The candidates are 9 crystals of space group P-6m2 that contain selenium. The goal is a maximum atomic spin moment of 1.67 μB, within 0.09 μB. Each candidate is calculated separately with PBEsol in GPAW 26.7.0.

Earlier calculations give the mean nearest-neighbour distance for every candidate. They are listed below.

```
candidate   mean nearest-neighbour distance (Å)
Ti2Se2O                                  2.3034
Mn2SeS                                   2.4770
Mn2TeSe                                  2.6564
Fe2TeSe                                  2.4642
Fe4Sb2TeSe                               2.4939
Fe2SbSe                                  2.4349
Mn4Te3Se                                 2.7051
NbCrSe2                                  2.4802
Fe4Te3Se                                 2.5115
```

Earlier results for crystals of space group P-6m2 that contain selenium show that those with a larger mean nearest-neighbour distance mostly have a larger maximum atomic spin moment. This guides the choice of candidates. The search starts with Mn2TeSe. The result is 3.67 μB. The result lies above the target. The search moves to a smaller mean nearest-neighbour distance. The next candidate is Fe2TeSe, with 2.4642 Å. It yields 1.66 μB. This crystal meets the tolerance. The search among candidates is complete.